We search 12 crystals that contain cadmium for a minimum direct gap of 0.58 eV within 0.07 eV, calculating each candidate separately with PBE+D3(BJ) in VASP. All structures use geometries that PBE relaxed beforehand. The table below lists the mean atomic mass of each candidate, which is already known.

```
candidate       structure  mean atomic mass (u)
Ga2CdS4               I-4                 54.30
ZnCd2PbSe4           P3m1                101.66
CdSe          zinc blende                 95.69
MgCdSe2              P3m1                 73.66
Mg4CdTe4S            Imm2                 75.21
Zn3Cd5Te8              Cm                111.19
MgCd3S4              Amm2                 61.22
CdS           zinc blende                 72.23
SrLi8CdB4O12         P2/m                 18.88
Be4CdTe4S            Imm2                 69.09
CdTe          zinc blende                120.00
GaInCdO4              R3m                 51.56
```

For crystals that contain cadmium, earlier results link a higher mean atomic mass to a smaller minimum direct gap in most cases, and the choice of the next candidate follows this trend.

1. MgCdSe2 comes first and gives a minimum direct gap of 1.31 eV.
2. That is too high, so the next candidate has a higher mean atomic mass: ZnCd2PbSe4, at 101.66 u. It gives 0.95 eV.
3. Too high, so we choose Zn3Cd5Te8, whose mean atomic mass is higher at 111.19 u. Its result is 0.69 eV.
4. From a straight line through the last two points, the target lies at a mean atomic mass near 115.22 u. The nearest remaining crystal, CdTe at 120.00 u, returns 0.61 eV.

This crystal reaches the target of 0.58 eV within the tolerance, and the search stops.